Choosing the biaxial strain in the (0001) plane at which ScAlN2 (P3m1) attains a required volume per atom

At which biaxial strain in the (0001) plane does the volume per atom of ScAlN2 (P3m1) reach 12.75 Å³, to within 0.02 Å³? Calculations with PBE in VASP 6.6.1 are used to find out. The choice of settings is limited to -3, -1.5, 0, +1.5 and +3 %, and no further values can be calculated.

The first run, at -3 %, gives 12.21 Å³. So far the result is too low. Given that stretching a crystal usually gives it more volume, the setting on the side indicated is -1.5 %, and it yields 12.41 Å³. A straight line through the last two runs reaches the target at about +1.1 %. The nearest available setting is +1.5 %, which gives 12.70 Å³. Moving in the same direction, since the last step did not go far enough, we try +3 % and obtain 12.74 Å³. The value lies inside the tolerance, so the search finishes with four runs.